This search goes through 11 crystals of space group Cm, one at a time, until one shows a longitudinal speed of sound of 6.40 km/s within 0.10 km/s. Method: SevenNet-l3i5 in SevenNet 0.13.0. Known volume per atom of the candidates, taken from earlier calculations:

<table>
<tr><th>candidate</th><th>volume per atom (Å³)</th></tr>
<tr><td>ZrHfN2</td><td>12.0</td></tr>
<tr><td>Zn4CdSnO6</td><td>14.1</td></tr>
<tr><td>MgZn4HgO6</td><td>13.3</td></tr>
<tr><td>AlGa2As2P</td><td>22.6</td></tr>
<tr><td>MgZnO2</td><td>12.3</td></tr>
<tr><td>AlGa4SbAs3P</td><td>24.2</td></tr>
<tr><td>NaLiY2S4</td><td>21.7</td></tr>
<tr><td>AlGa2InS6</td><td>22.4</td></tr>
<tr><td>NaLiY2Te4</td><td>30.7</td></tr>
<tr><td>Zn3Cd2Te3Se2</td><td>29.6</td></tr>
<tr><td>La4B2N2O3</td><td>14.6</td></tr>
</table>

Guide for the choice: in earlier results for crystals of space group Cm, volume per atom and longitudinal speed of sound mostly move in opposite directions, a larger volume per atom with a lower longitudinal speed of sound. Starting with MgZn4HgO6: 5.05 km/s. That is below the target, so the next candidate should have a smaller volume per atom: ZrHfN2, whose volume per atom is 12.0 Å³. It gives 6.35 km/s. This is the crystal sought, and the search ends.